Finding one of the crystals that contain aluminium with the wanted effective hole mass

Which of 9 crystals that contain aluminium has an effective hole mass of 0.12 mₑ, within 0.01 mₑ? To answer this, we calculated the effective hole mass of the candidates one at a time, with PBE+D3 in GPAW. Previous calculations provide the band gap for all candidates, which are summarised in the table that follows.

| candidate | structure | band gap (eV) |
|---|---|---|
| Al2InAs3 | P3m1 | 0.779 |
| AlInO3 | R-3c | 2.104 |
| AlGaTe2 | P3m1 | 0.614 |
| InAlN2 | P3m1 | 0.927 |
| AlGa2InP4 | P-4m2 | 1.366 |
| GaAlP2 | P3m1 | 1.583 |
| AlGa2InAs4 | P-4m2 | 0.337 |
| Al4SbAs3 | Amm2 | 0.791 |
| AlGa2InAs4 | Pm | 0.404 |

Within crystals that contain aluminium, earlier results show the band gap and the effective hole mass rising together for the most part, with a larger band gap mostly meaning a larger effective hole mass, and this informed the order of the search.

The first candidate was InAlN2, whose effective hole mass came out as 0.40 mₑ.

That was higher than wanted, so the search continued with AlGaTe2, which has a smaller band gap at 0.614 eV. Its result was 0.29 mₑ.

With the value above the target, we moved to AlGa2InAs4 (Pm), whose band gap of 0.404 eV is smaller, and found 0.08 mₑ.

After three runs, the search closes without finding the crystal it was looking for. The rule behind the search, applied to the results so far, calls for a band gap between 0.404 eV and 0.614 eV, but no candidate that remains untried lies within those bounds. Of the crystals computed, AlGa2InAs4 (Pm) came closest, with 0.08 mₑ.